**Finding the thickness of a film with (11-20) faces at which CuAgI2 (P3m1) reaches a target minimum direct gap**

For CuAgI2 (P3m1), the aim is to find the thickness of a film with (11-20) faces at which the minimum direct gap comes to 1.934 eV, within 0.050 eV, using PBE calculations in SIESTA. Relaxed structures were taken from a prior step with PBEsol. Only the settings 4.3, 6.5, 8.6 and 10.8 Å were available for the runs.

Starting at 10.8 Å, the calculation gives 1.779 eV. Because the opening run already used the outermost setting and came out too low, the search could move in one direction only. The next run used 6.5 Å, with the result 2.168 eV. The results at 6.5 Å and 10.8 Å lie on either side of the target. A run at 8.6 Å, between them, yields 1.966 eV. With this value inside the tolerance, the search is complete after three runs.